Search over share of Al replaced by In for a chosen lattice parameter c of Al3BSb2As2 (Amm2)

This entry records a search over share of Al replaced by In for Al3BSb2As2 (Amm2). The target is a lattice parameter c of 11.65 Å, within 0.03 Å, and each run is an r2SCAN calculation in GPAW. The available runs cover 0, 33.3, 66.7 and 100 % and nothing in between.

At 0 % the result is 11.52 Å. My first run used a setting at one end of the available range, and the value came out too low. That left only the settings on one side. I ran 66.7 % next, and it gave 12.01 Å. Drawing a straight line through the last two results puts the target at about 18 %. At 33.3 %, the nearest setting I can use, the result is 11.65 Å. This result meets the target within the tolerance, and three runs were enough.

I list the runs below in the same order as I carried them out.

<table>
<tr><th>share replaced (%)</th><th>c (Å)</th></tr>
<tr><td>0</td><td>11.52</td></tr>
<tr><td>66.7</td><td>12.01</td></tr>
<tr><td>33.3</td><td>11.65</td></tr>
</table>